Calculations with MACE-MPA-0 in MACE 0.3.16 are used to find at which biaxial strain in the (100) plane the volume per atom of Sr2PdO3 (Immm) equals 15.783 Å³, within 0.030 Å³. Calculations are available only at -1.5, -0.75, 0, +0.75 and +1.5 %.

The calculation at 0 %, the first in the series, gives 15.629 Å³. So far the value is too low. It is known that stretching a crystal usually gives it more volume, and this points to +1.5 % as the next setting. The calculation there gives 15.957 Å³. Drawing a straight line through the last two results puts the target near +0.70 %. The run is made at +0.75 %, the nearest available setting, and gives 15.789 Å³. This meets the target of 15.783 Å³ within the tolerance, which ends the search.